**Screening films that contain silicon by work function**

There are 14 films that contain silicon to choose from. We want one whose work function is 4.925 eV, within 0.050 eV, and we calculate one candidate at a time with PBEsol in GPAW 26.7.0. Earlier calculations provide a useful starting point. The table lists the mean nearest-neighbour distance of every candidate.

| candidate | crystal structure | film | mean nearest-neighbour distance (Å) |
|---|---|---|---|
| GeSiC2(11-20) | R3m | 9.5 Å | 1.71 |
| NbSi2(0001) | P6_422 | 4.4 Å | 2.56 |
| CoSi(110) | CsCl type | 7.8 Å | 2.33 |
| ZrPtSi2(010) | Pmn2_1 | 11.5 Å | 2.51 |
| MoSiC2(11-20) | R3m | 7.7 Å | 1.89 |
| HfTiSi2Ge2(110) | F222 | 6.5 Å | 2.50 |
| ScNbSiGe(010) | Pmc2_1 | 10.4 Å | 2.56 |
| Sr5Ga2Si8(001) | – | 8 Å, Ga at the surface | 2.66 |
| CoNi2PtSi4(100) | P2_1/m | 7.7 Å | 2.28 |
| TiTaSi2Ge2(100) | C2 | 6.4 Å | 2.57 |
| ZrTiSi2(100) | – | 7 Å, Ti at the surface | 2.49 |
| TiTa2Si3Ge3(001) | C2 | 6.7 Å | 2.60 |
| WSiC2(11-20) | P6_3mc | 6.2 Å | 1.89 |
| TaSi2(0001) | – | 9 Å, Si at the surface | 2.58 |

Among films that contain silicon, a larger mean nearest-neighbour distance has mostly gone with a smaller work function in earlier results. This helps us decide which candidate to try.

1. The first candidate is HfTiSi2Ge2(110), which gives 4.642 eV.
2. Too low. To bring the value up, we move to a smaller mean nearest-neighbour distance. The next candidate is CoSi(110) with 2.33 Å, and it gives 4.919 eV.

That is close enough to 4.925 eV, and the search ends with this crystal.